### Effective electron mass among crystals of space group R-3m

We look for an effective electron mass of 0.399 mₑ, within 0.010 mₑ, among 9 crystals of space group R-3m. Each candidate gets its own WC calculation in FLEUR MaX-R8.1. The crystal structures were relaxed beforehand with PBEsol.

The table lists the band gap of each candidate from earlier calculations.

| candidate | band gap (eV) |
|---|---|
| YScAl2N4 | 0.49 |
| RbKSn2O3 | 0.93 |
| LiYSe2 | 1.34 |
| CsNaF2 | 5.70 |
| Sc3Ga2N5 | 0.88 |
| CaPbSe2 | 1.26 |
| BaPb3Se2S2 | 0.71 |
| Ca2PCl | 1.34 |
| CaPb3Se2S2 | 0.60 |

For crystals of space group R-3m, band gap and effective electron mass mostly rise together in earlier results. A larger band gap thus points to a larger effective electron mass. This rule is limited to crystals of space group R-3m. First comes YScAl2N4. The calculated effective electron mass is 0.329 mₑ. Too low. Next comes LiYSe2, whose band gap is larger at 1.34 eV. Its result is 0.401 mₑ. Its result meets the target of 0.399 mₑ. This crystal is the answer.